## The minimum optical phonon frequency across crystals of space group R3m and a match to the target

My goal was to find, among 16 crystals of space group R3m, one whose minimum optical phonon frequency comes to 68.44 cm⁻¹ within 4.00 cm⁻¹. I ran PBE calculations in CP2K 2026.2 for one candidate at a time.

The table below lists the bulk modulus of each candidate, which I took from earlier calculations.

| candidate | bulk modulus (GPa) |
|---|---|
| AlInCdO4 | 144.4 |
| LiYTe2 | 18.0 |
| TaGaC2 | 159.7 |
| LiGaS2 | 54.7 |
| Al4AsP2N | 85.7 |
| La2PdPtBi2 | 73.2 |
| CdPbTeS | 42.1 |
| InBSbAs | 61.0 |
| GaAuTe2 | 43.9 |
| Bi5Sb3 | 30.2 |
| SiGe9 | 59.8 |
| KLaTeS | 30.3 |
| GaTlAsP | 52.0 |
| TiSiC2 | 180.1 |
| ZnCdSe2 | 49.4 |
| BaSrSO | 53.5 |

I chose with one rule in mind: for crystals of space group R3m, earlier results show the bulk modulus and the minimum optical phonon frequency mostly rise together, so a higher bulk modulus points to a higher minimum optical phonon frequency.

I started with CdPbTeS, whose minimum optical phonon frequency came out at 46.89 cm⁻¹.

That was too low. I tried La2PdPtBi2 next, with a bulk modulus of 73.2 GPa, which is higher, and found 56.50 cm⁻¹.

As the last result was too low, the search moved to a higher bulk modulus and took Al4AsP2N (85.7 GPa), giving 70.69 cm⁻¹.

That makes this the crystal I was after, matching 68.44 cm⁻¹ closely enough.